Which of 11 crystals of space group P3m1 comes to a mean nearest-neighbour distance of 2.650 Å, within 0.020 Å, was determined through successive r2SCAN+D3(BJ) calculations in VASP, one candidate per run.

The mean atomic mass of each candidate is already known and is listed in the following table.

| candidate | mean atomic mass (u) |
|---|---|
| AlGa2AsN2 | 44.89 |
| Si5Ge4C3 | 38.91 |
| Nb4Te7S | 108.07 |
| GaIn3S4 | 67.80 |
| ZrHf4Se8S2 | 100.07 |
| WMoSe2S2 | 83.64 |
| Al2AsN | 35.72 |
| Zr3TeSe5 | 88.46 |
| Zn3SiSe | 60.64 |
| Ta2SnSe4S2 | 95.62 |
| MgCd5Se3S3 | 76.62 |

Among crystals of space group P3m1, a higher mean atomic mass has in earlier results mostly gone with a larger mean nearest-neighbour distance, which served as a guide in choosing the next candidate.

The initial candidate, AlGa2AsN2, has a calculated mean nearest-neighbour distance of 2.001 Å. The result lies below the target, and the search moves to a higher mean atomic mass. For ZrHf4Se8S2 (100.07 u) the calculation yields 2.642 Å. Its result meets the target of 2.650 Å within the tolerance, which identifies it as the crystal sought.